## Locating a crystal with a given volume per atom among crystals that contain tin

Among 12 crystals that contain tin, the one with a volume per atom of 20.66 Å³, within 0.80 Å³, is sought. The volume per atom is calculated for one candidate at a time, with PBE in the unnamed code. The mean atomic mass is already known for each candidate. It is listed below.

```json
[
  {"candidate": "Sn3P4", "structure": "R-3m", "mean atomic mass (u)": 68.58},
  {"candidate": "BaAuSn", "structure": "P4/mmm", "mean atomic mass (u)": 151.00},
  {"candidate": "Rb2Sn", "structure": "P6/mmm", "mean atomic mass (u)": 96.55},
  {"candidate": "Si2SnB3", "structure": "Cmmm", "mean atomic mass (u)": 34.55},
  {"candidate": "Si3Sn4", "structure": "C2", "mean atomic mass (u)": 79.87},
  {"candidate": "Ag3SnSe", "structure": "Pm-3m", "mean atomic mass (u)": 104.26},
  {"candidate": "SnPb2O3", "structure": "P-6m2", "mean atomic mass (u)": 96.85},
  {"candidate": "Sn4SeS3", "structure": "Pm", "mean atomic mass (u)": 81.25},
  {"candidate": "Ge5Sn", "structure": "P-3m1", "mean atomic mass (u)": 80.31},
  {"candidate": "Hf2SnTe6", "structure": "P-31m", "mean atomic mass (u)": 137.92},
  {"candidate": "TiSnTe3", "structure": "P4/mmm", "mean atomic mass (u)": 109.88},
  {"candidate": "Ga2SnO4", "structure": "Fmmm", "mean atomic mass (u)": 46.02}
]
```

It has been found for crystals that contain tin that, where the mean atomic mass is higher, the volume per atom is mostly larger as well. This guides the search.

First, Sn3P4 is calculated. The result is 25.44 Å³. Too high a value is found. Next comes Ga2SnO4, whose mean atomic mass is lower, at 46.02 u. The result is 20.56 Å³. The target is met by Ga2SnO4, with 20.56 Å³. In all, two runs were made.